Screening crystals of space group P4/mmm that contain selenium for a target mean nearest-neighbour distance

Which of 12 crystals of space group P4/mmm that contain selenium reaches a mean nearest-neighbour distance of 2.8582 Å, within 0.0200 Å? To answer this, I computed the mean nearest-neighbour distance of one candidate at a time with PET-MAD-S 1.6 in UPET 0.3.1. The table below gives the known mean atomic mass of every candidate.

```
candidate      mean atomic mass (u)
NaSc2AgTe2Se2                    79
SrLi4Se2Cl2                      38
GaInSe2                          86
CaSn3Se2S2                       77
HgPbSe2                         141
ZnSnTeSe                         98
In2SeS                           85
CaPb3Se2S2                      110
SnPbTeSe                        133
Sn4Se3S                          93
Sn3PbSeS3                        92
BaZrSeO2                         68
```

Within crystals of space group P4/mmm that contain selenium, earlier calculations show that the mean nearest-neighbour distance mostly rises together with the mean atomic mass, such that a higher mean atomic mass means a larger mean nearest-neighbour distance. The search followed this trend.

I began with CaPb3Se2S2 and found a mean nearest-neighbour distance of 3.0139 Å.

That is too high. Moving to a lower mean atomic mass, I calculated GaInSe2, whose mean atomic mass is 86 u, and found 2.8455 Å.

This crystal is therefore the one I was looking for.